The question is which thickness of a film with (11-20) faces gives MgZnO2 (P3m1) a band gap of 2.262 eV, to within 0.010 eV. I answered it with PBEsol calculations in GPAW. Runs are only available at 4.9, 6.5, 8.2 and 9.8 Å.

At 6.5 Å the result is 2.232 eV. Too low. With one point the direction is unclear, so a second run at 8.2 Å gives 2.122 eV. Wrong way. Going to the other side, 4.9 Å gives 2.265 eV. This is within the tolerance, and the search is done.

All runs, in the order they were made:

| thickness (Å) | band gap (eV) |
|---|---|
| 6.5 | 2.232 |
| 8.2 | 2.122 |
| 4.9 | 2.265 |